# A target density among crystals that contain lithium

Which of 14 crystals that contain lithium has a density of 5.36 g/cm³, within 0.20 g/cm³? We calculate the density for one candidate at a time with LDA in VASP.

We already have the mean atomic mass for all candidates. The table lists it.

```
candidate           mean atomic mass (u)
LiH (NiAs type)                     3.97
Li5Zn3 (R-3m)                      28.85
LiF (P4/mmm)                       12.97
SrLi2SnS4 (I-42m)                  43.56
Li3Mg (Pmm2)                       11.28
Li3TeCl (Pm-3m)                    36.77
LiAg (CsCl type)                   57.41
LiTlS2 (P-4m2)                     68.86
LiIn (Fd-3m)                       60.88
LiF (wurtzite)                     12.97
Li3Ti (Cu3Au type)                 17.17
LiMo (CsCl type)                   51.45
LiNO3 (R-3c)                       13.79
Li5Mg (P-62m)                       9.83
```

Earlier results for crystals that contain lithium link the two properties: a higher mean atomic mass usually means a higher density. We use this to choose. SrLi2SnS4 is tried first. Its density is 3.47 g/cm³. That is too low. So we take a crystal with a higher mean atomic mass: LiIn, at 60.88 u. It gives 5.45 g/cm³. The target was 5.36 g/cm³, and this crystal meets it. We stop after two runs.